### Setting biaxial strain in the (001) plane to obtain a target mean nearest-neighbour distance for W3MoSi7Ge (Cm)

For W3MoSi7Ge (Cm), the biaxial strain in the (001) plane was sought at which the mean nearest-neighbour distance equalled 2.621 Å to within 0.002 Å. The runs used PBEsol in VASP. The set of settings at which runs could be made was restricted to -1.2, 0, +1.2 and +2.4 %.

Starting at 0 %, the calculated value was 2.597 Å. The run left the value too low. As stretching a crystal usually moves its atoms apart, the setting was moved to +2.4 %, and the result was 2.620 Å. With the result within the tolerance around the target of 2.621 Å, the search was complete after two runs.